Here, 14 crystals that contain hafnium are candidates for a density of 5.68 g/cm³, with a tolerance of 0.30 g/cm³. Their densities are calculated singly with r2SCAN, run in GPAW, until one fits.

Each candidate's mean atomic mass is known from the outset and appears in the table below.

```json
[
  {"candidate": "HfTi2NbSi4 (Pmmm)", "mean atomic mass (u)": 59.93},
  {"candidate": "HfTi2NbO8 (Pmmm)", "mean atomic mass (u)": 41.26},
  {"candidate": "ZrHfRe4 (P6_3mc)", "mean atomic mass (u)": 169.09},
  {"candidate": "ZrHfTiN3 (P3m1)", "mean atomic mass (u)": 59.93},
  {"candidate": "HfWO5 (Pmc2_1)", "mean atomic mass (u)": 63.19},
  {"candidate": "Zr2Hf3Ti2Si5 (C2)", "mean atomic mass (u)": 79.51},
  {"candidate": "Hf3SnS8 (R-3m)", "mean atomic mass (u)": 75.89},
  {"candidate": "BaSrHfTiO6 (F-43m)", "mean atomic mass (u)": 54.73},
  {"candidate": "ZrHfO4 (R-3m)", "mean atomic mass (u)": 55.62},
  {"candidate": "Hf5NbC6 (C2/m)", "mean atomic mass (u)": 88.12},
  {"candidate": "Zr2HfTiSi4 (Pm)", "mean atomic mass (u)": 65.14},
  {"candidate": "HfBN2Cl (I-4m2)", "mean atomic mass (u)": 50.55},
  {"candidate": "NaHfCuN2 (P-4m2)", "mean atomic mass (u)": 58.61},
  {"candidate": "Zr2HfTiSi8 (Cm)", "mean atomic mass (u)": 52.79}
]
```

Previous results for crystals that contain hafnium reveal that the mean atomic mass and the density tend to rise together, those with a higher mean atomic mass mostly having a higher density. This helps to narrow the search. The first candidate is HfTi2NbSi4, whose density comes out as 6.37 g/cm³. The result exceeds the target, and the search turns to a lower mean atomic mass. The choice is Zr2HfTiSi8, at 52.79 u, which yields 5.47 g/cm³. At 5.47 g/cm³, the value for Zr2HfTiSi8 satisfies the requirement, after two runs in all.